Searching films that contain germanium for a wanted work function

Which of these 11 films that contain germanium has a work function of 4.478 eV, within 0.020 eV? I answered this with PBE calculations in VASP 6.6.1, one candidate after another.

Earlier calculations give the following mean nearest-neighbour distance for the candidates:

| candidate | crystal structure | film | mean nearest-neighbour distance (Å) |
|---|---|---|---|
| WSiGe(010) | Cmcm | 4.0 Å | 2.52 |
| GeSn2Pb(11-20) | P3m1 | 6.9 Å | 2.91 |
| NiGe(001) | Pnma | 8.8 Å | 2.37 |
| Ni2SiGe(001) | P2_1 | 14.1 Å | 2.33 |
| GeSb2(10-11) | – | 11 Å, Ge at the surface | 2.86 |
| TiTaSiGe(100) | Pmmn | 5.4 Å | 2.56 |
| TiCuGe(100) | Cmcm | 7.5 Å | 2.50 |
| NiPd2IrGe2(001) | P-4m2 | 19.3 Å | 2.48 |
| SrAlGe(11-20) | P-6m2 | 8.7 Å | 2.79 |
| CoNi2Ge3(010) | – | 10 Å, Co at the surface | 2.38 |
| Ni2Ge(100) | Pnma | 10.3 Å | 2.38 |

I rely on a trend seen in earlier results for films that contain germanium: those with a larger mean nearest-neighbour distance mostly have a smaller work function.

1. Starting with GeSn2Pb(11-20), I obtain a work function of 4.157 eV.
2. The value falls short, so the next candidate is TiTaSiGe(100), with the smaller mean nearest-neighbour distance of 2.56 Å. I get 4.183 eV.
3. The result is too low. Next is Ni2SiGe(001), whose mean nearest-neighbour distance is smaller at 2.33 Å, and it gives 4.489 eV.

This crystal meets the target within the tolerance, and I stopped after three runs.